12 crystals of space group P3m1 are candidates. Goal: band gap 0.291 eV within 0.040 eV. The band gap of each is computed in turn with WC in Elk. Geometry relaxation was done separately, with r2SCAN.

Known mean atomic mass for all candidates:

```
candidate  mean atomic mass (u)
Ta2Cu3Ag                  110.1
Ti2Cu3Ag                   65.7
Pb2SeS                    131.4
InAlN2                     42.5
Al3SbAs2                   58.8
Zn3Se2S                    64.4
CsKSn2P2                   78.6
Nb2Cu3Ag                   80.7
CuAuSnBi                  147.1
LaBiTe2F2                 106.8
CdHgSeS                   106.0
AlInAsP                    61.9
```

For crystals of space group P3m1, earlier results indicate that band gaps mostly fall as mean atomic masses rise. Candidates are chosen accordingly.

Starting with Al3SbAs2, the calculation gives 0.374 eV.

Above target. Zn3Se2S, whose mean atomic mass is higher at 64.4 u, gives 1.229 eV.

The result for Zn3Se2S moved away from the target, against the rule of thumb. Mean atomic mass is not all that counts. The search continues. A candidate with a higher mean atomic mass should bring the value down. The next one is Pb2SeS, whose mean atomic mass is 131.4 u, and it gives 0.288 eV.

This crystal matches the target of 0.291 eV. The search ends after three runs.